Here is the question. At which thickness of a film with (001) faces does the mean nearest-neighbour distance of BeO (P4_2/mnm) reach 1.5880 Å, within 0.0020 Å? We answer it with PBEsol calculations in VASP. The catch is that runs exist for 5.4, 8.1, 10.8 and 13.4 Å and for nothing in between.

The first run is at 5.4 Å. It gives 1.5589 Å. At the extreme setting used first, the computed value is too low. The remaining settings lie on a single side, and 8.1 Å is taken next. It gives 1.5777 Å.

Right direction, too small a step. We push on to 10.8 Å. The result is 1.5879 Å. This is close enough to 1.5880 Å. We are done, after three runs.